This work finds, by r2SCAN calculations with the unnamed code, the pressure for which the lattice parameter c of TaSiC2 (P6_3mc) equals 10.91 Å to within 0.01 Å. Runs are available at 0, 3, 6, 9 and 12 GPa and at no intermediate values.

Initially, at 12 GPa, the value is 10.87 Å. At this stage the result is too low. It is known that pressure usually shortens the lattice parameters. The search therefore moves to 6 GPa, which yields 10.96 Å. From a straight line through the two latest results, the target lies near 9.3 GPa. We use 9 GPa, the closest setting, and obtain 10.92 Å. Agreement with the target of 10.91 Å is within the tolerance, which concludes the search after three runs.